At which strain along [001] under uniaxial stress does the volume per atom of Ti2Al5Ag (P2) reach 16.192 Å³, within 0.010 Å³? We answer this with r2SCAN calculations in VASP. The search is limited to -2, -1, 0, +1 and +2 %. Runs at other settings are not possible.

First run: 0 %, giving 16.253 Å³.

The value so far is too high. Since stretching a crystal usually gives it more volume, the next setting is −2 %. It gives 16.124 Å³.

A linear estimate from the last two runs points to about −0.9 %. We run the nearest setting, −1 %, and get 16.186 Å³.

This meets the target: −1 % gives 16.186 Å³. The search took three runs.